Here it is shown how the strain along [010] under uniaxial stress can be found at which the minimum direct gap of Mg2ZrO4 (Imma) equals 3.921 eV to within 0.005 eV. Each run is a calculation with PBE in SIESTA. Before these calculations, the crystal structures had been relaxed with PBEsol. Calculations can be run only at the following settings: 0, +1, +2 and +3 %.

The first run is made at 0 %, and a value of 3.881 eV is obtained. The search was started at an extreme setting, and the result came out too low. Only one direction is left open. With +2 %, the next run yields 3.957 eV.

From the last two runs, a straight line gives about +1.1 % for the target. The closest available setting, +1 %, is chosen, and 3.924 eV is found. The target is therefore met within the tolerance, and the search ends here after three runs.